**Selection from bismuth-doped crystals for a given change in volume per atom**

12 bismuth-doped crystals are candidates. Target change in volume per atom: 0.47 %, within 0.10 %. Each is calculated in turn with PBEsol in VASP 6.6.1. Distance to the site's neighbours for each candidate, from earlier calculations:

```
candidate	crystal structure	defect	mean distance to neighbours (Å)
In2TeC	R3m	Bi-doped, cell of 28 atoms	2.885
Si3Ge2SnN8	Pm	Bi-doped, cell of 28 atoms	2.152
TaWMoN3	P3m1	Bi-doped, cell of 24 atoms	2.455
Zn2Sn2Sb3As	C2	Bi-doped, cell of 32 atoms	2.809
ScTe	NiAs type	Bi-doped, cell of 36 atoms	3.160
SiGe5N8	R-3m	Bi-doped, cell of 28 atoms	2.121
In2Si2O7	C2/m	Bi-doped, cell of 33 atoms	2.071
CoSi	R3	Bi-doped, +1.6% biaxial strain in the (111) plane, cell of 32 atoms	2.667
Zr2Hf2C3N	R-3m	Bi-doped, cell of 32 atoms	2.442
Y3ScO6	R3	Bi-doped, cell of 30 atoms	2.371
Al2CuAgTe4	I-4	Bi-doped, cell of 32 atoms	2.703
Zn2SeS	R3m	Bi-doped, cell of 32 atoms	2.606
```

Earlier results for bismuth-doped crystals show that those with a larger distance to the site's neighbours mostly have a smaller change in volume per atom. This guides the choice.

Run 1 is Bi-doped In2TeC, with change in volume per atom at -0.09 %. The result is too low, so Bi-doped Zn2Sn2Sb3As follows, its distance to the site's neighbours smaller at 2.809 Å. Result 0.55 %. This crystal meets the target of 0.47 % within tolerance. Search ends.